We search for the biaxial strain in the (100) plane that brings the minimum direct gap of SiGeSnSe6 (P2) to 0.15 eV within 0.01 eV, using PBEsol+D3(BJ) in GPAW. The crystal structures stem from an earlier PBEsol relaxation. Runs are available at -0.8, 0, +0.8 and +1.6 % and at no other setting.

We start at 0 % and obtain 0.23 eV. Since the value exceeds the target and one run gives no direction, we add a run at +0.8 %. It returns 0.19 eV. From the last two runs, a linear estimate puts the target at about +1.60 %. The run at +1.6 %, the nearest available setting, returns 0.16 eV. The result lies within the tolerance, which ends the search after three runs.

We collect all runs in the following table, in the order in which they are made.

| strain (%) | minimum direct gap (eV) |
|---|---|
| 0 | 0.23 |
| 0.8 | 0.19 |
| 1.6 | 0.16 |